Goal: the biaxial strain in the (0001) plane at which PdTe2 (CdI2 type) has a volume per atom of 25.196 Å³, within 0.050 Å³. Calculations with r2SCAN in VASP. Choice of setting is restricted to 0, +1.2, +2.4 and +3.6 %.

At +1.2 % the result is 25.341 Å³. Stretching a crystal usually gives it more volume. With the value too high, this points to 0 %, which gives 25.099 Å³. 0 % and +1.2 % are neighbouring settings, and the target of 25.196 Å³ falls between their results, yet neither result is within tolerance. The search ends without a match. The closest result is 25.099 Å³, for 0 %. Linear interpolation puts the target at about +0.5 %.